This brief records a search for the strain along [001] under uniaxial stress that brings the transverse strain of TaAl3 (I4/mmm) to -0.30 %, to within 0.03 %, using PBE as implemented in GPAW. Results can be obtained at -2, -1, +1 and +2 %. Intermediate or additional settings are not available.

A first calculation is made at +1 %, with the result -0.16 %. At this stage the result is too high. It is known that a crystal that is stretched in one direction usually shrinks across it. The search therefore moves to +2 %, where the value is -0.30 %. The target is thereby reached within the tolerance, which ends the search after a total of two runs.